Which of 11 crystals that contain oxygen has a band gap of 2.278 eV, within 0.100 eV? To answer this, r2SCAN+D3(BJ) calculations in GPAW 26.7.0 were run for one candidate at a time. Structure relaxation had been done earlier with PBEsol. Each candidate's mean atomic mass was available in advance and is tabulated here.

| candidate | structure | mean atomic mass (u) |
|---|---|---|
| SnO2 | P3_221 | 50.2 |
| ZnCdO2 | P-4m2 | 52.4 |
| Li2GeO3 | Cmc2_1 | 22.4 |
| Ba2SO | P4/mmm | 80.7 |
| SiO2 | P3_221 | 20.0 |
| Ba2NaBrO6 | Fm-3m | 47.4 |
| NaLiCO3 | C2/m | 15.0 |
| Na2Li2SeO | R-3m | 25.8 |
| Ba4S3O | Pm-3m | 82.7 |
| GeO2 | P3_221 | 34.9 |
| Ca4SO3 | Pm-3m | 30.0 |

Earlier data on crystals that contain oxygen linked a higher mean atomic mass with a smaller band gap in most cases. This relation, limited to crystals that contain oxygen, directed the search. The first candidate was ZnCdO2, with a calculated band gap of 0.343 eV. The result lay below the target. The next candidate, Ca4SO3, had a lower mean atomic mass (30.0 u) and gave 3.368 eV. A straight line through the two latest results set the target near a mean atomic mass of 38.1 u, so GeO2, at 34.9 u, was calculated next. It gave 4.091 eV. For GeO2, the value went the wrong way despite the rule of thumb. The mean atomic mass alone did not decide the outcome, and the search went on. Since the value exceeded the target, SnO2 was chosen for its higher mean atomic mass of 50.2 u. Its result was 2.314 eV. This crystal met the target, so the search stopped here.